**Searching among crystals of space group Pmm2 for a target net spin moment per atom**

Using PBEsol in GPAW, we calculate the net spin moment per atom of 8 crystals of space group Pmm2 one at a time until one comes to 1.418 μB, within 0.070 μB. The following table collects the density of states near the Fermi level of the candidates, as found in earlier calculations.

| candidate | DOS within 0.2 eV of the Fermi level (states/eV per atom) |
|---|---|
| RbTiSeO | 0.50 |
| MnFeCo2Pt4 | 0.90 |
| Fe4Co3Ni | 1.13 |
| Mn2Co3Pt3 | 1.46 |
| MnNiAs | 0.53 |
| CsTiSeO | 0.50 |
| KTiSeO | 0.53 |
| FeCo | 0.91 |

Earlier results for crystals of space group Pmm2 show that those with a higher density of states near the Fermi level mostly have a larger net spin moment per atom. This guides the choice of the next candidate.

The first candidate is KTiSeO, with a net spin moment per atom of 0.250 μB. That is too low, so next we take a crystal with a higher density of states near the Fermi level: Fe4Co3Ni, whose density of states near the Fermi level is 1.13 states/eV per atom. It gives 1.883 μB. Fitting a straight line to the last two results gives a density of states near the Fermi level of about 0.96 states/eV per atom for the target. The best match left is FeCo, with 0.91 states/eV per atom, and it gives 2.138 μB. Contrary to the rule of thumb, FeCo takes us further from the target. The density of states near the Fermi level is clearly not the only factor, and the search goes on. To bring the value down, we pick MnFeCo2Pt4, whose density of states near the Fermi level of 0.90 states/eV per atom is lower. This yields 1.371 μB. This is the crystal we were looking for, and the search ends here.